This section asks which of 14 films with (11-20) faces that contain tin reaches an ionisation energy of 4.917 eV, to within 0.090 eV. Candidates are calculated one by one with PBEsol in Quantum ESPRESSO.

The band gap of each candidate is known from earlier calculations. The following table lists these values.

```
candidate          crystal structure             film  band gap (eV)
KSn2AsBr2(11-20)               P-6m2            4.2 Å            1.2
SiSn3(11-20)                    P3m1  6.6 Å, H-capped            1.6
SnC(11-20)                  wurtzite  3.5 Å, H-capped            3.7
Ge4SnTe4Se(11-20)                R3m            8.4 Å            0.5
SiGe3Sn2(11-20)                 P3m1  8.4 Å, H-capped            0.9
CsRbSnF6(11-20)                 P3m1            9.3 Å            5.1
MgSnO3(11-20)                    R-3           10.6 Å            1.4
Ge3Sn(11-20)                     R3m  4.2 Å, H-capped            1.6
Sn2Pb3Se4S(11-20)                R3m            4.2 Å            1.3
SnPb4TeS4(11-20)                 R3m            4.2 Å            1.4
SnPbTeSe(11-20)                  R3m            4.4 Å            1.1
GeSnPbC(11-20)                  P3m1            4.0 Å            0.4
Si3Sn(11-20)                    P3m1  8.0 Å, H-capped            1.5
SnPb4Se3S2(11-20)               R-3m            6.4 Å            0.2
```

Earlier results for films with (11-20) faces that contain tin point to a relation between band gap and ionisation energy. A larger band gap mostly comes with a higher ionisation energy. The search is guided by this relation. The search starts with SnC(11-20), which gives 5.458 eV. The result is above the target. The next candidate, Ge3Sn(11-20), has a smaller band gap of 1.6 eV and gives 4.901 eV. This crystal is therefore the one that was sought.